Sought: a crystal, out of 15 films that contain nitrogen, whose density of states near the Fermi level is within 0.03 states/eV per atom of 0.71 states/eV per atom. Method: PBEsol. Program: GPAW. One candidate per run.

Table: mean nearest-neighbour distance of the candidates, from earlier calculations.

<table>
<tr><th>candidate</th><th>crystal structure</th><th>film</th><th>mean nearest-neighbour distance (Å)</th></tr>
<tr><td>InN(001)</td><td>rock salt</td><td>18.6 Å</td><td>2.3108</td></tr>
<tr><td>Cd2NF(11-20)</td><td>R-3m</td><td>5.2 Å</td><td>2.2365</td></tr>
<tr><td>TaWN2(11-20)</td><td>P-6m2</td><td>5.8 Å</td><td>2.0796</td></tr>
<tr><td>TiNbN2(001)</td><td>I4_1/amd</td><td>4.3 Å</td><td>2.1102</td></tr>
<tr><td>NbN(10-10)</td><td>NiAs type</td><td>7.7 Å</td><td>2.1341</td></tr>
<tr><td>Ta2NbN3(10-10)</td><td>P-62m</td><td>4.5 Å</td><td>2.0027</td></tr>
<tr><td>TaN(10-10)</td><td>P-62m</td><td>12.0 Å</td><td>2.0765</td></tr>
<tr><td>Nb2CN(11-20)</td><td>P3m1</td><td>8.1 Å</td><td>1.9972</td></tr>
<tr><td>Ti3MoN2(100)</td><td>Imm2</td><td>6.2 Å</td><td>1.9965</td></tr>
<tr><td>Hf3TiN2(010)</td><td>Amm2</td><td>11.2 Å</td><td>2.1459</td></tr>
<tr><td>TaNbN(11-20)</td><td>P3m1</td><td>6.2 Å</td><td>2.0751</td></tr>
<tr><td>ScN(001)</td><td>–</td><td>11 Å, Sc at the surface</td><td>2.1839</td></tr>
<tr><td>Hf2NbN3(001)</td><td>Immm</td><td>19.0 Å</td><td>2.1962</td></tr>
<tr><td>HfTaCrN3(010)</td><td>Imm2</td><td>6.5 Å</td><td>2.0922</td></tr>
<tr><td>Ti2N(001)</td><td>I4_1/amd</td><td>6.6 Å</td><td>2.0372</td></tr>
</table>

Among films that contain nitrogen, a larger mean nearest-neighbour distance mostly goes with a lower density of states near the Fermi level, according to earlier results. The choice of the next candidate follows this trend.

NbN(10-10) is taken first. Result: 0.47 states/eV per atom. Too low. Moving to a smaller mean nearest-neighbour distance, Ti2N(001) (2.0372 Å) is calculated next and gives 0.70 states/eV per atom. With a deviation from 0.71 states/eV per atom inside the tolerance, this crystal is the one sought.